# Identifying a crystal of suitable electron affinity among films that contain oxygen

Among 16 films that contain oxygen, the aim is to find one whose electron affinity equals 2.308 eV to within 0.200 eV. Candidates are calculated one after another with r2SCAN+rVV10 in VASP. The crystal structures used in these calculations had previously been relaxed with PBE. The table below lists the band gap of every candidate, taken from earlier calculations.

```
candidate,crystal structure,film,band gap (eV)
SiSnSeO3(100),–,"9 Å, Se at the surface",0.55
Si2SO3(001),–,"7 Å, S at the surface",3.30
La2O3(0001),P-3m1,12.4 Å,4.41
SnSiO4(100),–,"9 Å, O at the surface",2.37
MgTi2O5(001),Cmcm,10.1 Å,2.62
Sr2ZrHfO6(001),P2_1/c,5.9 Å,3.66
GeSnO4(010),Cmmm,13.3 Å,1.21
HfO2(110),I4_1/amd,7.1 Å,3.84
Sn3S2O4(100),–,"7 Å, S at the surface",0.61
TiSiO4(100),Cmmm,12.6 Å,1.76
Ti2SO3(100),–,"9 Å, S at the surface",0.35
LiPbIO(010),C2/m,10.1 Å,2.98
SiO2(001),–,"7 Å, O at the surface",4.07
GeO2(001),P4_2/mnm,8.7 Å,0.93
ZrGeO4(100),I-4m2,7.7 Å,3.21
AlNO4(100),I-4,6.9 Å,2.69
```

Among films that contain oxygen, a larger band gap mostly goes with a smaller value of electron affinity, according to earlier results. The search makes use of this. The first candidate is AlNO4(100), with an electron affinity of 4.576 eV. Too high a value calls for a larger band gap, so La2O3(0001) (4.41 eV) follows. It gives 1.420 eV. From a linear estimate, the target corresponds to a band gap of about 3.93 eV. The search continues with HfO2(110), whose band gap of 3.84 eV is nearest, and obtains 2.400 eV. The crystal therefore meets the requirement, and no further candidate is examined.